Among 8 crystals that contain zinc, we look for a crystal whose formation energy equals −2.30 eV/atom within 0.09 eV/atom. Each candidate is calculated in turn with PBE in VASP 6.6.1. For every candidate, the mean atomic mass is already known and appears in the following table.

| candidate | mean atomic mass (u) |
|---|---|
| Mg3ZnO4 (C2/c) | 25 |
| Zn3CdS4 (R3m) | 55 |
| Zn3Ni2Rh7C3 (Pmma) | 71 |
| Zn2Hg3Te4Se (Cm) | 132 |
| BaZn4Si3 (P4/mmm) | 60 |
| Zn2CdTe3 (Imm2) | 104 |
| Zn2CdHg2Te5 (Imm2) | 128 |
| Mn3ZnF8 (P2/m) | 32 |

Among crystals that contain zinc, a higher mean atomic mass mostly goes with a higher formation energy in earlier results. We use this trend to choose the next candidate.

For Zn2CdTe3, the first candidate, we obtain a formation energy of −0.46 eV/atom. The value exceeds the target, and we choose Mg3ZnO4, whose mean atomic mass is lower at 25 u. It gives −2.37 eV/atom. This crystal is the one sought, and the search ends.